### Screening of crystals of space group I4/mmm that contain nickel for a target value of transverse speed of sound

Among 15 crystals of space group I4/mmm that contain nickel, a crystal with a transverse speed of sound of 2.332 km/s ± 0.030 km/s is sought. Candidates are calculated one after another using LAMMPS 22 Jul 2025 at the EAM level. For each candidate, the volume per atom has been obtained in earlier calculations. These values are listed here.

<table>
<tr><th>candidate</th><th>volume per atom (Å³)</th></tr>
<tr><td>NiCu2Pt</td><td>11.714</td></tr>
<tr><td>Co2NiPt5</td><td>13.380</td></tr>
<tr><td>Fe2NiPt5</td><td>13.355</td></tr>
<tr><td>Ni3Pd</td><td>12.021</td></tr>
<tr><td>Co2NiAg</td><td>12.870</td></tr>
<tr><td>Fe2NiPt</td><td>11.781</td></tr>
<tr><td>Al2NiPt5</td><td>14.473</td></tr>
<tr><td>Co2NiPt</td><td>11.742</td></tr>
<tr><td>TaNi3</td><td>11.854</td></tr>
<tr><td>FeCo2Ni</td><td>11.193</td></tr>
<tr><td>CoNiPt2</td><td>12.751</td></tr>
<tr><td>FeCo4Ni4</td><td>11.075</td></tr>
<tr><td>FeNi4Pt3</td><td>11.983</td></tr>
<tr><td>Fe2CoNi</td><td>11.368</td></tr>
<tr><td>Fe2CoNi2</td><td>11.241</td></tr>
</table>

The choice of candidates is guided by earlier results for crystals of space group I4/mmm that contain nickel, in which a larger volume per atom mostly goes with a lower transverse speed of sound.

A first calculation for FeCo4Ni4 gave a transverse speed of sound of 2.788 km/s.

Since the value was above the target, CoNiPt2 was tried next, with a larger volume per atom of 12.751 Å³. The result was 1.919 km/s.

Joining the last two results by a straight line, the target corresponds to a volume per atom of approximately 11.954 Å³. The calculation for FeNi4Pt3, the nearest remaining candidate at 11.983 Å³, gave 1.887 km/s.

Contrary to expectation, FeNi4Pt3 gave a result further from the target, so the volume per atom cannot serve as the sole guide. Further candidates are considered. To bring the value up, the next pick had a smaller volume per atom. It was FeCo2Ni, whose volume per atom was 11.193 Å³, and the result was 2.553 km/s.

A straight line through the last two results put the target at a volume per atom of about 11.455 Å³. Of the remaining candidates, Fe2CoNi came nearest (11.368 Å³) and gave 2.327 km/s.

This crystal reproduces 2.332 km/s within the tolerance and is therefore the one that was looked for.